# Search of crystals of space group I-42d by minimum direct gap

Among 8 crystals of space group I-42d, which one has a minimum direct gap of 2.920 eV, within 0.200 eV? Calculations with LDA in Quantum ESPRESSO check one candidate at a time.

Earlier calculations give the mean nearest-neighbour distance of each candidate. The table lists them.

<table>
<tr><th>candidate</th><th>mean nearest-neighbour distance (Å)</th></tr>
<tr><td>CdGeP2</td><td>2.37</td></tr>
<tr><td>LiGaTe2</td><td>2.62</td></tr>
<tr><td>LiInTe2</td><td>2.69</td></tr>
<tr><td>SiS2</td><td>2.13</td></tr>
<tr><td>CO2</td><td>1.38</td></tr>
<tr><td>GeO2</td><td>1.74</td></tr>
<tr><td>NaPN2</td><td>1.82</td></tr>
<tr><td>SiO2</td><td>1.61</td></tr>
</table>

Earlier results for crystals of space group I-42d help here. In these, the minimum direct gap is mostly smaller when the mean nearest-neighbour distance is larger.

1. The calculation for CO2 comes first. It gives a minimum direct gap of 8.009 eV.
2. That is too high. So a crystal with a larger mean nearest-neighbour distance is next: CdGeP2, with 2.37 Å. It gives 0.838 eV.
3. From the last two results, a straight line points to a mean nearest-neighbour distance near 2.08 Å. SiS2 is nearest among the rest, at 2.13 Å. It gives 2.702 eV.
4. That is too low. So a crystal with a smaller mean nearest-neighbour distance is next: NaPN2, with 1.82 Å. It gives 4.811 eV.

Step back over the results. The rule and the values so far bound the mean nearest-neighbour distance from 1.82 Å to 2.13 Å. No untried candidate fits inside these bounds. Best value reached: 2.702 eV, for SiS2. Runs made in total: four runs.